### Matching a wanted volume per atom within a set of crystals of three elements

Here we search 11 crystals of three elements for a volume per atom of 12.29 Å³, allowing 0.30 Å³. The calculations use PBEsol in VASP and treat one candidate at a time.

For every candidate the mean atomic mass is known in advance, as listed below.

| candidate | structure | mean atomic mass (u) |
|---|---|---|
| V3Te2Se | P-6m2 | 81.2 |
| GaIr2Pb | P-6m2 | 165.3 |
| ZrTi3O8 | Pmmm | 30.2 |
| LiNi2Si | P6_3/mmc | 38.1 |
| SiGe5C2 | P-42m | 51.9 |
| MnMo3P4 | P-6m2 | 58.3 |
| BaTiO3 | C222_1 | 46.6 |
| HgRu4Pb | P-6m2 | 135.3 |
| W2Mo5N7 | P-6m2 | 67.5 |
| In2TeS2 | I4/mmm | 84.3 |
| Ca3Mn2O8 | R-3m | 27.5 |

For crystals of three elements, earlier results suggest a simple trend: the mean atomic mass and the volume per atom tend to rise together, so a higher mean atomic mass mostly means a larger volume per atom. We let this trend guide the search. The calculation for GaIr2Pb comes first and gives 18.50 Å³. Since the value is too high, the next candidate should have a lower mean atomic mass. We take In2TeS2, with 84.3 u, which gives 23.03 Å³. This result for In2TeS2 lies further from the target, which the rule of thumb did not predict. So the mean atomic mass is only part of the picture, and we carry on. We are above the target, and a crystal with a lower mean atomic mass comes next: Ca3Mn2O8, at 27.5 u. Its result is 12.23 Å³. With this, the target of 12.29 Å³ is met, and the search among the crystals ends.